This search looks among 12 crystals that contain vanadium for a degree of spin polarisation near the Fermi level of 69 %, within 3 %, calculating one candidate at a time with r2SCAN in VASP. Structures used here come from an earlier relaxation with PBEsol. Known values of mean atomic mass for all candidates are as follows.

| candidate | mean atomic mass (u) |
|---|---|
| VMnP2 (P-3m1) | 41.96 |
| VCrO4 (Cmmm) | 27.82 |
| HfVCu2O4 (P4/mmm) | 52.56 |
| VFeC (P3m1) | 39.60 |
| Rb2KVF6 (Fm-3m) | 37.50 |
| TiVO4 (I-4m2) | 27.13 |
| NbVSe4 (Cmmm) | 76.62 |
| ScVHg (I4mm) | 98.83 |
| Zr2VN3 (I4/mmm) | 45.90 |
| V2SeO2 (I4_1md) | 42.57 |
| KVCuN2 (P-4m2) | 36.32 |
| VSnS4 (Cmmm) | 49.65 |

Among crystals that contain vanadium, a higher mean atomic mass has mostly gone with a lower degree of spin polarisation near the Fermi level in earlier results. The search uses this as a guide.

The search begins with TiVO4, which gives 100 %. Too high. Next comes VSnS4, whose mean atomic mass is higher at 49.65 u, and it gives 70 %. The search is complete, since this crystal's result is within the tolerance.